Matching a chosen defect formation energy within gallium vacancies

Which of 12 gallium vacancies has a defect formation energy of 5.590 eV, to within 0.300 eV? The defect formation energy is calculated with PBE in Quantum ESPRESSO 7.5, one candidate at a time.

Values of outward shift of the neighbours for the candidates come from earlier calculations and are given below.

```
candidate	crystal structure	defect	mean outward shift of neighbours (Å)
GaInO3	R32	Ga vacancy, cell of 39 atoms	0.19
ScGaN2	Pmmn	Ga vacancy, cell of 31 atoms	0.12
GaPb3	P6_3/mmc	Ga vacancy, cell of 23 atoms	0.01
Al2Ga4PN5	P3m1	Ga vacancy (site 3 of 4), cell of 35 atoms	-0.29
GaInP2	P-4m2	Ga vacancy, cell of 31 atoms	-0.12
Ga4As3N	P-43m	Ga vacancy, cell of 31 atoms	0.38
GaInN2	P3m1	Ga vacancy, cell of 35 atoms	0.36
Al2GaInN4	Cm	Ga vacancy (site 1 of 2), cell of 31 atoms	0.26
GaInAsP	R3m	Ga vacancy, cell of 27 atoms	-0.21
YGa2BiO6	R3	Ga vacancy (site 1 of 2), cell of 29 atoms	0.24
Sc4GaN5	R-3m	Ga vacancy, cell of 39 atoms	0.11
Li4Ga2PdPt	R3m	Ga vacancy (8-fold site), cell of 31 atoms	-0.18
```

Earlier results for gallium vacancies show that those with a larger outward shift of the neighbours mostly have a higher defect formation energy. This guides the choice here, though the rule is drawn from gallium vacancies only.

The first candidate is the Ga vacancy in GaPb3, with a defect formation energy of 0.111 eV.

Too low. The next candidate should have a larger outward shift of the neighbours, so the Ga vacancy in GaInN2 (0.36 Å) is tried. It gives 6.489 eV.

Linear estimate from the last two results: an outward shift of the neighbours of about 0.31 Å. The closest remaining candidate is the Ga vacancy in Al2GaInN4, at 0.26 Å. It gives 6.634 eV.

The result for the Ga vacancy in Al2GaInN4 moved away from the target, against the rule of thumb. So outward shift of the neighbours is not all that counts. The search continues. Since the value is too high, the Ga vacancy in GaInO3 is chosen for its smaller outward shift of the neighbours of 0.19 Å. Its result is 8.804 eV.

Against the rule of thumb, the Ga vacancy in GaInO3 ends up further from the target. Clearly outward shift of the neighbours is not the only factor. The search goes on. Since the value is too high, the Ga vacancy in Sc4GaN5 is chosen for its smaller outward shift of the neighbours of 0.11 Å. Its result is 5.501 eV.

That result meets the target of 5.590 eV, and the search stops after five runs.